Among 14 crystals of three elements, a crystal with an elastic constant C11 of 77.22 GPa, within 10.00 GPa, was sought. Candidates were calculated one after another using r2SCAN in the unnamed plane-wave code.

Earlier calculations had already given volume per atom for every candidate. These values are listed below.

```
candidate,structure,volume per atom (Å³)
WMoO6,P4/mmm,13.6
VMo3N4,P-6m2,9.7
CaTiO3,cubic perovskite,11.4
Ac2ZnHg,Heusler,31.4
LiAlO2,P4_12_12,10.4
MgCdTe2,P-3m1,27.4
VSiGe,P4/nmm,13.5
TaSeN,P4/nmm,13.9
GaAlP2,P3m1,20.4
ScAlO3,R-3,10.0
Ti2Ni3S2,R-3m,13.4
Mn4Co3Ni,P4/mmm,11.7
Ga6SbAs5,P3m1,23.7
Cu2PtW,P4/mmm,13.8
```

For crystals of three elements, earlier results indicated that elastic constant C11 mostly fell as volume per atom rose, with a larger volume per atom giving a lower elastic constant C11. Candidates were chosen accordingly. The first calculation, for TaSeN, gave 290.27 GPa. The value was too high. The search moved to a larger volume per atom with Ga6SbAs5 (23.7 Å³), which gave 131.10 GPa. A straight line through the last two results put the target at a volume per atom of about 27.0 Å³. Of the remaining candidates, MgCdTe2 came nearest, with 27.4 Å³, and it gave 76.61 GPa. With a result within the tolerance around the target of 77.22 GPa, this crystal was taken as the match after three runs.